Which crystal fits? A target shear modulus among crystals of three elements

Which of 13 crystals of three elements has a shear modulus of 23.1 GPa, within 5.0 GPa? We calculate the shear modulus for one candidate at a time. Each run uses LDA in CP2K.

The volume per atom of each candidate was calculated earlier. The next table gives these values.

| candidate | structure | volume per atom (Å³) |
|---|---|---|
| Pb7TeSe6 | C2/m | 27.7 |
| InAlSb2 | P3m1 | 30.9 |
| ScGaN2 | P4/mmm | 10.2 |
| PbTiO3 | P4mm | 12.1 |
| Si2SnC | I-42d | 16.2 |
| Ga4AsP3 | P-43m | 20.3 |
| ScInN2 | P4/mmm | 11.7 |
| Al4AsP3 | P3m1 | 20.6 |
| Ni3Sn2Bi2 | Cm | 18.4 |
| PNO | I2_12_12_1 | 12.1 |
| B2PN | P-4m2 | 8.4 |
| Zn3CdO4 | P-4m2 | 12.5 |
| YSc2N3 | Immm | 11.9 |

Earlier data on crystals of three elements help here. In these, the shear modulus is mostly lower where the volume per atom is larger. This tells us which candidate to try. We begin with PbTiO3, which gives 58.8 GPa. Too high. We move to a larger volume per atom and choose Ni3Sn2Bi2 (18.4 Å³). The result is 42.4 GPa. The last two results give a linear estimate. The target should lie at a volume per atom of about 25.8 Å³. Among those left, Pb7TeSe6 is closest at 27.7 Å³. It yields 33.4 GPa. The last result is too high. We therefore try InAlSb2, whose volume per atom of 30.9 Å³ is larger. This gives 26.4 GPa. The tolerance is met. We have found the crystal we were looking for.